A volume per atom of 12.050 Å³, within 0.020 Å³, is targeted for Ga5InN6 (P3m1) by varying the biaxial strain in the (0001) plane. All runs were made in the unnamed code with r2SCAN+rVV10. Only a fixed set of settings can be used for the runs, namely -1, -0.5, 0, +0.5 and +1 %.

The first run, at 0 %, gives 11.956 Å³. The value so far is too low. Since stretching a crystal usually gives it more volume, the next run uses +1 %, which gives 12.134 Å³. From a straight line through the two most recent results, the target should be met near +0.53 %. The run was made at +0.5 %, the nearest possible setting, giving 12.045 Å³. The target of 12.050 Å³ is thus met within tolerance, and the search stops here.